# Finding the pressure at which ZnTe (P6_3mc) reaches a target mean nearest-neighbour distance

Which pressure gives ZnTe (P6_3mc) a mean nearest-neighbour distance of 2.618 Å? We accept results within 0.003 Å. The calculations use the chgnet package with CHGNet 0.3.0+D3(BJ). The available settings are 0, 1, 2 and 4 GPa. Runs at any other setting are not possible.

Our first calculation is at 4 GPa. It yields 2.572 Å. The last run gives a value that is too low. The next setting follows from the fact that pressure usually brings the atoms closer together. It is 1 GPa, and it gives 2.620 Å. That is within the tolerance, so the search stops here. An interpolation between the runs puts exactly 2.618 Å at about 1.13 GPa.